We want the pressure at which BeSe (NiAs type) has a minimum direct gap of 3.544 eV, to within 0.006 eV. The runs use G0W0@r2SCAN in VASP 6.6.1. The geometries come from an earlier relaxation with HSE06, not from the method used for the values. The available settings are 0, 2, 4, 6 and 8 GPa. There are no runs at any other setting.

At 0 GPa, the result is 3.456 eV. We started at one end of the settings and landed too low. So the search continues on the only side left, with 4 GPa, giving 3.519 eV.

On a straight line through the last two results, the target sits at about 5.6 GPa. At 6 GPa, the nearest setting, we get 3.548 eV. That is close enough to 3.544 eV, within the tolerance, so the search ends after three runs.